The band gap of Ga2Ru (Fddd) is to reach 0.20 eV, within 0.01 eV, by a suitable choice of biaxial strain in the (100) plane. Calculations with SCAN in VASP find it. A separate method, r2SCAN, was used to relax the structures first. Only the settings -2, -1, 0 and +1 % can be used for runs.

Run 1, at 0 %, gives 0.30 eV.

This is too high, and one run cannot show which way to go, so a second run is made at −2 %. It gives 0.49 eV.

A straight line through the last two runs reaches the target at about +1.1 %. The nearest available setting is +1 %, which gives 0.20 eV.

The result meets the target 0.20 eV within the tolerance, so no further run is needed.

All runs described above appear in the table below, in the sequence in which they were carried out.

```
strain (%)  band gap (eV)
0                    0.30
−2                   0.49
1                    0.20
```